**Searching crystals of space group Pmc2_1 for a target Debye temperature**

The aim was to find, among 12 crystals of space group Pmc2_1, a crystal whose Debye temperature equals 284 K to within 9 K. Each candidate was calculated in turn using PET-OMAD-S in UPET 0.3.1.

For reference, the previously calculated volume per atom of each candidate is given in the table.

```
candidate  volume per atom (Å³)
WSnO5                    15.822
NbWO5                    16.482
ScInN2                   14.782
ZrHfIn2                  22.100
SiGeSn2N4                13.207
Nb3BC                    11.973
Pd2SiGe                  15.167
Zn3MoN4                  12.334
PdPtGe2                  15.995
VPt2Si3                  14.084
PdPtSiGe                 15.333
Pt4Si3Ge                 15.190
```

Among crystals of space group Pmc2_1, earlier results show that a larger volume per atom generally goes with a lower Debye temperature. This trend guided the choice of candidates.

The search started with Nb3BC, yielding 622 K. The result lies above the target. The next candidate, ZrHfIn2, has a larger volume per atom (22.100 Å³) and gave 265 K. The result lies below the target. The next candidate, NbWO5, has a smaller volume per atom (16.482 Å³) and gave 281 K. This crystal thus satisfies the target of 284 K and concludes the search.